Which of the crystals of space group P6_3/mmc has the wanted band gap

Goal: a band gap of 1.36 eV, within 0.09 eV. Candidates: 8 crystals of space group P6_3/mmc. Method: G0W0@PBE in VASP, one candidate per run. The structures come from an earlier relaxation with rVV10. The candidates and their known mean atomic mass are listed here.

| candidate | mean atomic mass (u) |
|---|---|
| MoTe2 | 117.05 |
| WTe2 | 146.35 |
| WS2 | 82.65 |
| BN | 12.41 |
| WSe2 | 113.93 |
| MoSe2 | 84.63 |
| WO2 | 71.95 |
| AlN | 20.49 |

We choose by mean atomic mass. For crystals of space group P6_3/mmc, a higher mean atomic mass has mostly gone with a smaller band gap.

The first candidate is BN. Its band gap comes out as 5.16 eV. This is too high, so we need a higher mean atomic mass. WTe2 has 146.35 u. Its result is 1.10 eV. The value is too low. A lower mean atomic mass should help, so we try MoTe2 (117.05 u). It gives 0.97 eV. The result for MoTe2 moved away from the target. This goes against the rule of thumb. So the mean atomic mass is not all that counts. The search goes on. Next, WSe2, picked for its lower mean atomic mass of 113.93 u because the last value was too low. It returns 1.34 eV. So this is the crystal we wanted. It meets 1.36 eV.